Among 14 films with (11-20) faces, which one has an ionisation energy of 4.48 eV to within 0.05 eV? We calculate the ionisation energy with PBEsol in VASP 6.6.1, taking one candidate at a time. Earlier calculations provide the band gap of every candidate. These values are collected in the following table.

| candidate | crystal structure | film | band gap (eV) |
|---|---|---|---|
| In2BiP(11-20) | R3m | 8.8 Å | 0.63 |
| SrCd2SbP(11-20) | – | 9 Å, P at the surface | 0.52 |
| InAgO2(11-20) | R-3m | 8.2 Å | 0.46 |
| Zn5Te4Se(11-20) | R3m | 8.5 Å | 1.75 |
| LaSeF(11-20) | P6_3/mmc | 6.3 Å | 1.80 |
| Cd2HgS3(11-20) | P3m1 | 6.2 Å | 1.40 |
| AlGaAsN(11-20) | P3m1 | 10.6 Å | 0.30 |
| Mg3ZnS4(11-20) | P-6m2 | 8.4 Å | 2.21 |
| In2B2P3N(11-20) | – | 7 Å, N at the surface | 0.47 |
| ZnCd2HgO4(11-20) | P3m1 | 6.9 Å | 0.79 |
| ScZnInO4(11-20) | R3m | 3.4 Å | 2.36 |
| AlInSbAs(11-20) | P3m1 | 6.5 Å | 0.67 |
| Cd2AsCl(11-20) | P3m1 | 6.7 Å | 0.99 |
| In2PN(11-20) | P3m1 | 5.7 Å | 0.58 |

We know from earlier results that, within films with (11-20) faces, a larger band gap usually comes with a higher ionisation energy, and we let this guide the choice.

The search opens with ScZnInO4(11-20), which gives 6.02 eV. Too high. Following the rule of thumb, we move to a smaller band gap and calculate In2BiP(11-20) (0.63 eV), which gives 4.53 eV. The result agrees with the target within the tolerance, so the search ends with this crystal.